I want the biaxial strain in the (110) plane that brings the minimum optical phonon frequency of HfSiO4 (I4_1/amd) to 128 cm⁻¹, within 1 cm⁻¹, and I find it through PBEsol calculations in the unnamed code. Only the following settings can be used for a run: -2, -1, 0, +1 and +2 %.

I start at 0 %, which gives 135 cm⁻¹.

That is too high, and one run does not tell me which way to go, so I make a second run at −1 %. It gives 128 cm⁻¹.

This result is close enough to the target of 128 cm⁻¹, and I end the search after two runs.